We look for a crystal among 13 crystals of four elements whose effective electron mass is 0.12 mₑ, to within 0.01 mₑ. Each candidate is calculated separately with r2SCAN, using VASP. For each candidate, the band gap is known from previous calculations, as listed here.

```
candidate	band gap (eV)
AlGaInN3 (Cm)	1.7
Zn3Cd3Te5Se (P3m1)	0.8
LaY2AlO6 (Pmn2_1)	4.3
Mg3Zn3Al4N8 (C2)	2.4
MgZnSn4O10 (Amm2)	2.0
Sc4AlIn3N8 (Pm)	1.6
Sr2CdSi2O7 (P-42_1m)	4.0
Ga4In2AsP5 (Cm)	1.3
Al2Ga2SbAs3 (Cmm2)	0.8
BaSrHf2O6 (Fm-3m)	4.3
Y2MgP2Br2 (R3m)	1.6
KAs4BrO6 (P6/mmm)	3.5
Al3Ga2InP6 (P31m)	1.9
```

For crystals of four elements, earlier results indicate that the effective electron mass is mostly larger when the band gap is larger. The next candidate is chosen with this in mind. Run 1: AlGaInN3, which gives 0.18 mₑ. The result is above the target. We therefore choose a candidate with a smaller band gap, namely Zn3Cd3Te5Se (0.8 eV), and obtain 0.13 mₑ. This crystal is therefore the one we were looking for, and the search ends after two runs.